Here the aim is to adjust the share of Sc replaced by In until the band gap of CuScO2 (R-3m) comes within 0.100 eV of 2.583 eV. Each run is a calculation with LDA+U in the unnamed code. Only the settings 0, 33.3, 66.7 and 100 % are available for the calculations.

A first calculation is made at 0 %. The result is 3.384 eV. Since the first run sat at the edge of the available settings and its value was too high, the remaining settings all lie on one side. Of these, 33.3 % is tried next and gives 2.625 eV. With this result the target is met within the tolerance. In total the search required two runs.